## Identification of a crystal with a prescribed minimum direct gap among crystals of two elements

Which of 8 crystals of two elements has a minimum direct gap of 2.03 eV, within 0.07 eV, is examined here with HISS in the unnamed plane-wave code, the minimum direct gap being calculated for one candidate at a time. The calculations were carried out on structures that had already been relaxed with rVV10.

Known values of the mean atomic mass for the candidates are collected in the following table.

| candidate | mean atomic mass (u) |
|---|---|
| ZrS2 (R-3m) | 52 |
| C5F4 (P2_1/c) | 15 |
| CO (P2_13) | 14 |
| MoO3 (Cmcm) | 36 |
| SiSe2 (CdI2 type) | 62 |
| SnS2 (R-3m) | 61 |
| SiSe2 (C222_1) | 62 |
| SeC (P2_13) | 45 |

Earlier results indicate that, within crystals of two elements, the minimum direct gap mostly falls as the mean atomic mass rises: those with a higher mean atomic mass have a smaller minimum direct gap. The search was directed on this basis. For ZrS2, the first crystal calculated, the minimum direct gap comes out as 2.75 eV. To lower the result, a crystal with a higher mean atomic mass is selected: SnS2 (61 u). Its calculation yields 2.55 eV. The result lies above the target. Accordingly, SiSe2 (CdI2 type), whose mean atomic mass of 62 u is higher, is calculated next and gives 1.99 eV. This crystal meets the target within the tolerance and is thus the one being looked for.